Tuning the lattice parameter a of La4Pb3 (I-43d) by share of Pb replaced by Sn

At which share of Pb replaced by Sn does the lattice parameter a of La4Pb3 (I-43d) reach 9.738 Å, within 0.005 Å? This was determined by WC calculations in SIESTA. Only the following settings can be computed: 0, 16.7, 66.7, 83.3 and 100 %.

The first run, at 16.7 %, gives 9.784 Å.

This is above the target. Since a single run does not show which direction to take, a second run is made at 66.7 %, giving 9.736 Å.

This result is close enough to the target, within the stated tolerance, and the search ends at this point.